Using VASP 6.6.1 with rev-vdW-DF2, candidates among 10 crystals of the Cu3Au type are calculated one by one until one has a Fermi velocity of 12.00 ×10⁵ m/s, within 0.40 ×10⁵ m/s. The table below gives the volume per atom of the candidates as found in earlier calculations.

| candidate | volume per atom (Å³) |
|---|---|
| FePt3 | 14.7 |
| LuGa3 | 18.3 |
| FeCo3 | 10.8 |
| NiPt3 | 14.3 |
| MnPt3 | 14.9 |
| LiAl3 | 16.3 |
| MnCo3 | 10.3 |
| MgGa3 | 18.4 |
| TiZn3 | 14.8 |
| PtRu3 | 13.9 |

Choice of candidate uses a trend from earlier results: among crystals of the Cu3Au type, those with a larger volume per atom mostly have a higher Fermi velocity.

For MnCo3, taken first, the Fermi velocity is 2.69 ×10⁵ m/s.

To bring the value up, LiAl3 is chosen (volume per atom 16.3 Å³, larger). Result: 12.00 ×10⁵ m/s.

Close enough to 12.00 ×10⁵ m/s, so this crystal is the answer. Stopped after two runs.